At which biaxial strain in the (100) plane does the mean nearest-neighbour distance of Zn2BrN (Pnma) come to 2.0748 Å, within 0.0010 Å? We find out with PBE in VASP 6.6.1. Only a fixed set of settings is available: -2.4, -1.2, 0, +1.2 and +2.4 %.

Run one uses -1.2 % and yields 2.0776 Å. Physics points the way here: stretching a crystal usually moves its atoms apart. With the value too high, we pick -2.4 %. The result is 2.0722 Å. We find no suitable setting. The target of 2.0748 Å falls between the results for the neighbouring settings -2.4 % and -1.2 %. Both lie outside the tolerance. Of the two, -2.4 % comes closest with 2.0722 Å. Interpolating in a straight line, we estimate the target at about -1.8 %.